# Selection by band gap among crystals that contain yttrium

The band gap of 11 crystals that contain yttrium is computed candidate by candidate at the PBE level in CP2K until a value of 2.214 eV within 0.200 eV is obtained.

The formation energy of each candidate, as known from earlier calculations, is listed in the following table.

<table>
<tr><th>candidate</th><th>structure</th><th>formation energy (eV/atom)</th></tr>
<tr><td>LuY2ScO6</td><td>P3m1</td><td>-3.47</td></tr>
<tr><td>LaYRu4Sb4</td><td>C2/m</td><td>-0.33</td></tr>
<tr><td>Y3Si6N11</td><td>P4bm</td><td>-1.36</td></tr>
<tr><td>NaYVO4</td><td>I4mm</td><td>-2.61</td></tr>
<tr><td>YScAl2O6</td><td>R32</td><td>-3.23</td></tr>
<tr><td>Li4YTaO6</td><td>C2</td><td>-2.69</td></tr>
<tr><td>YGa7P8</td><td>P3m1</td><td>-0.49</td></tr>
<tr><td>YAl3O6</td><td>R3</td><td>-3.07</td></tr>
<tr><td>YNiC2</td><td>Amm2</td><td>-0.40</td></tr>
<tr><td>YPd3I2N2</td><td>Cc</td><td>-0.20</td></tr>
<tr><td>Y6TaNbO14</td><td>C2/m</td><td>-3.41</td></tr>
</table>

For crystals that contain yttrium, it is known from earlier results that the band gap is mostly smaller where the formation energy is higher. This relation is applied when candidates are chosen.

Calculation of the first candidate, YNiC2, gives 0.000 eV.

Since this result is too low, a crystal with a lower formation energy is selected next: Y3Si6N11, with -1.36 eV/atom, which gives 3.068 eV.

As the result is too high, YGa7P8 is calculated next, its formation energy of -0.49 eV/atom being higher. It yields 1.005 eV.

The search was concluded without a match. Based on the results obtained and the selection rule applied, the sought crystal is expected to have a formation energy between -1.36 eV/atom and -0.49 eV/atom, but no untried candidate falls within this interval. The closest result, 3.068 eV, was obtained for Y3Si6N11.